The goal is an in-plane stress of -6.7 GPa, within 0.6 GPa, for YNiBi (half-Heusler). The setting to adjust is the biaxial strain in the (001) plane, and each run uses PET-OMAD-S in UPET. Keep in mind that calculations are possible at -3, -1.5, +1.5 and +3 % only.

At +1.5 %, the first run gives 2.8 GPa.

So far the result is too high, and it is known that more stretching needs more tensile stress. The search therefore continues with -3 % and obtains -6.9 GPa.

That is close enough to -6.7 GPa to lie within the tolerance, so the search stops after two runs.